## Selecting from crystals that contain selenium by minimum direct gap

Which of 11 crystals that contain selenium has a minimum direct gap of 0.489 eV, within 0.060 eV? We calculate the minimum direct gap with PBE in Quantum ESPRESSO 7.5, one candidate at a time.

The table lists the formation energy of every candidate, taken from earlier calculations.

```
candidate           formation energy (eV/atom)
Mg2Cd2Te3Se (Amm2)                       -0.72
Pb5SeS4 (Immm)                           -0.55
Cd6Te3Se2S (Cm)                          -0.51
Zn8Te3Se4S (P3m1)                        -0.58
Be3Cd3Se2S4 (P3m1)                       -0.65
Zn3TeSeS (Imm2)                          -0.62
Si2GeSn3Se12 (P1)                        -0.25
Na3PSe2S2 (Fmm2)                         -0.83
Mg4CdSe5 (I-4m2)                         -1.12
K3PSe2S2 (Fmm2)                          -0.93
Ca2Zn3Te3Se2 (R3m)                       -0.91
```

For crystals that contain selenium, earlier results link a higher formation energy to a smaller minimum direct gap in most cases. The search uses this to pick candidates. The search begins with Be3Cd3Se2S4, whose minimum direct gap is 0.951 eV. Since the value is too high, we choose Cd6Te3Se2S, whose formation energy is higher at -0.51 eV/atom. Its result is 0.275 eV. The last two results, joined by a straight line, call for a formation energy near -0.55 eV/atom. Among the candidates left, Pb5SeS4 at -0.55 eV/atom comes nearest and gives 0.471 eV. The candidate Pb5SeS4 meets the target with 0.471 eV, after three runs.